To find the biaxial strain in the (0001) plane at which Ge3N4 (P6_3/m) has a density of 5.07 g/cm³ within 0.01 g/cm³, runs at several settings are calculated with SevenNet-0 in SevenNet 0.13.0. Calculations are available only at -0.5, 0, +0.5 and +1 %.

The calculation at 0 %, the first in the series, gives 5.11 g/cm³.

So far the value is too high. It is known that stretching a crystal usually lowers its density, and this points to +1 % as the next setting. The calculation there gives 5.03 g/cm³.

A linear estimate from the two latest runs gives about +0.50 %. Running at +0.5 %, the closest available setting, yields 5.07 g/cm³.

The target is reached within the tolerance, and the search finishes here.